Screening of films with (11-20) faces for a given electron affinity

Objective: an electron affinity of 4.34 eV ± 0.10 eV among 12 films with (11-20) faces. Method: HSE06 in VASP, one candidate per run. Prior to these calculations, all structures had been relaxed with PBEsol.

Earlier calculations give the following values of band gap for the candidates.

```
candidate        crystal structure             film  band gap (eV)
AlGaInP3(11-20)               P3m1            7.9 Å          2.024
GaInSb2(11-20)                P3m1            4.4 Å          1.895
YAlN2(11-20)                  R-3m            6.4 Å          2.279
Hg2SeS(11-20)                 P3m1            8.5 Å          1.671
MgGeN2(11-20)                 P3m1            8.0 Å          1.970
Ge2TeS(11-20)                  R3m            6.0 Å          0.862
NaS(11-20)                P6_3/mmc           11.1 Å          2.374
Al2SbAs(11-20)                 R3m           10.5 Å          1.051
Ga2CS(11-20)                   R3m           10.5 Å          1.868
SiGe3(11-20)                  P3m1  7.9 Å, H-capped          2.099
LiNbO3(11-20)                  R3c            7.7 Å          4.013
SnC(11-20)                wurtzite  5.3 Å, H-capped          3.924
```

Earlier results for films with (11-20) faces show that those with a larger band gap mostly have a smaller electron affinity. This guides the choice of candidates. Starting with LiNbO3(11-20), the calculated electron affinity is 4.21 eV. Too low. Moving to a smaller band gap, SnC(11-20) (3.924 eV) is calculated and yields 1.63 eV. The value for SnC(11-20) went the wrong way, which shows that band gap is not all that counts. The search proceeds. Since the result is below target, Al2SbAs(11-20) is chosen for its smaller band gap of 1.051 eV. It gives 4.34 eV. This is the crystal that was looked for, and the search ends.